Using PBE in CP2K, we look for the pressure at which TiRu (CsCl type) has a lattice parameter a of 3.0720 Å, give or take 0.0010 Å. The workflow can run calculations only at 0, 1.5, 3, 4.5 and 6 GPa.

A first run at 0 GPa yields 3.0864 Å.

So far the result is too high, and pressure usually shortens the lattice parameters. The search therefore moves to 3 GPa, on the side that corrects this, and obtains 3.0723 Å.

This meets the target within the tolerance, and the search is complete after two runs.